Which of 10 crystals of four elements has a longitudinal speed of sound of 8.874 km/s, within 0.200 km/s? The longitudinal speed of sound is calculated with MACE-MPA-0 in MACE 0.3.16, one candidate at a time. The known mean atomic masses of the candidates are listed below.

| candidate | mean atomic mass (u) |
|---|---|
| Ge2SnPbSe4 (P4/mmm) | 98.38 |
| ZrHfGe2O8 (Pm) | 45.25 |
| YSc2Cu3O6 (C2/m) | 38.79 |
| Zr4Ti2NbN7 (R-3m) | 46.54 |
| ZnCdGe2O4 (Cm) | 48.38 |
| CoAgAu2Sn4 (P2/m) | 129.45 |
| KScSn2O6 (Amm2) | 41.75 |
| Al5Ni2Cu2Ir (Cm) | 57.16 |
| Mg4SiGeO8 (F-43m) | 23.28 |
| CoNiSiGe (P2_1/m) | 54.59 |

Within crystals of four elements, mean atomic mass and longitudinal speed of sound mostly move in opposite directions in earlier results, with a higher mean atomic mass giving a lower longitudinal speed of sound. This guides which candidate comes next.

1. The first calculation, for CoNiSiGe, gives 5.999 km/s.
2. The result is too low. Next is Mg4SiGeO8, whose mean atomic mass is lower at 23.28 u, and it gives 8.761 km/s.

Its result matches the target of 8.874 km/s within the tolerance, and the search stops after two runs.